The task is to find a crystal with a surface energy of 0.714 J/m², within 0.010 J/m², among 9 films that contain arsenic. Calculations run one by one with PBEsol in CP2K 2026.2. The following table gives the mean nearest-neighbour distance of each candidate. All values come from earlier calculations.

```
candidate       crystal structure    film  mean nearest-neighbour distance (Å)
YAsO4(110)               I4_1/amd   5.0 Å                               1.8159
In6SbAs5(010)                  Cm   6.5 Å                               2.6716
AlAs(001)               rock salt   7.9 Å                               2.5973
NiAs(11-20)             NiAs type   3.6 Å                               2.3199
YScAs2(110)                P4/mmm  11.2 Å                               2.7578
Hg2As3I(001)                 C2/c  16.6 Å                               2.6007
CoNiAs2(001)                 Pnnm   3.6 Å                               2.3272
AlIn2As2P(010)               Imm2  12.5 Å                               2.5014
CoAgAs4(010)               P2_1/c   6.0 Å                               2.3070
```

Guide for this search: among films that contain arsenic, those with a larger mean nearest-neighbour distance mostly have a lower surface energy. This comes from earlier results.

Candidate 1 is AlIn2As2P(010). The calculated surface energy is 0.556 J/m². Too low. So the next pick has a smaller mean nearest-neighbour distance. CoAgAs4(010), with 2.3070 Å, gives 0.707 J/m². This crystal fits. The search is complete after two runs.